The goal is a mean nearest-neighbour distance of 2.0283 Å for NaLi2F3 (I4/mmm), with a tolerance of 0.0020 Å, and the setting we vary is the strain along [001] under uniaxial stress. Each run is a SevenNet-l3i5 calculation in SevenNet 0.13.0. The set of possible runs is limited to -2, -1, 0, +1 and +2 %.

At 0 %, the first calculation comes out at 2.0312 Å. The current value is too high. It is known that stretching a crystal usually moves its atoms apart. Following that, the next setting is -1 %, with a result of 2.0231 Å. The search ends without a match. Settings -1 % and 0 % are neighbours, and the target of 2.0283 Å lies between their results, but neither result is within the tolerance. The closer of the two is 0 %, at 2.0312 Å. Drawing a straight line between the two results, the target would be reached at about -0.4 %.